# The volume per atom of crystals of space group P2/m: a search for a wanted value

Here we search 8 crystals of space group P2/m for a volume per atom of 16.21 Å³, allowing 0.30 Å³. The calculations use revTPSS in VASP 6.6.1 and treat one candidate at a time. Below, the candidates are listed with their mean atomic mass, which we know beforehand.

| candidate | mean atomic mass (u) |
|---|---|
| Pb4TeSeS2 | 137.44 |
| W3Mo | 161.87 |
| TaW3 | 183.12 |
| NbWMo2 | 117.16 |
| AlNiCu2 | 53.19 |
| TiSi3O8 | 21.68 |
| Ni3Pt | 92.79 |
| SiGe3O8 | 31.16 |

In earlier results for crystals of space group P2/m, crystals whose mean atomic mass is higher mostly have a volume per atom that is larger. This gives us a reasonable order in which to try the candidates.

The first candidate is SiGe3O8, and its volume per atom comes out as 9.24 Å³.

Since the value is too low, the next candidate should have a higher mean atomic mass. We take Ni3Pt, with 92.79 u, which gives 11.87 Å³.

That lies below the target, so we look for a higher mean atomic mass. The choice is NbWMo2, whose mean atomic mass is 117.16 u, and the result is 16.05 Å³.

The result lies within the tolerance, which makes this the crystal sought. No further candidates need to be checked.